We sought the strain along [0001] under uniaxial stress at which Al2GaInO6 (R3) had a band gap of 2.880 eV, within 0.007 eV, and answered the question with PBE in VASP. Only the settings -1.6, -0.8, 0, +0.8 and +1.6 % were open to calculation.

Starting at 0 %, the calculation gave 2.964 eV. The value was too high. Since one run alone did not indicate the direction, a second one followed at −0.8 %, giving 3.001 eV.

A linear estimate from the last two runs placed the target near +1.82 %. The run was made at the nearest available setting, +1.6 %, and gave 2.875 eV. This lay within the tolerance of the target, and the search ended there after three runs.

The complete record of runs, in the order in which they were made, is given in the following table.

```
strain (%)  band gap (eV)
0                   2.964
−0.8                3.001
1.6                 2.875
```